### Tuning the volume per atom of WMoS4 (P-6m2) by biaxial strain in the (0001) plane

This entry seeks the biaxial strain in the (0001) plane at which WMoS4 (P-6m2) has a volume per atom of 18.36 Å³. A deviation of 0.04 Å³ is accepted. The runs use r2SCAN+rVV10 in VASP 6.6.1. Each run must use one of the settings 0, +0.75, +1.5 and +2.25 %.

Run one is at +1.5 %. It gives 18.49 Å³. It is known that stretching a crystal usually gives it more volume. The value reached so far is too high. The next run therefore uses +0.75 %. Its result is 18.28 Å³. Between +0.75 % and +1.5 % there is no further setting. Their results enclose the target of 18.36 Å³. Each misses the tolerance. The best available result is 18.28 Å³, from +0.75 %. Interpolating linearly gives about +1.04 % for the target.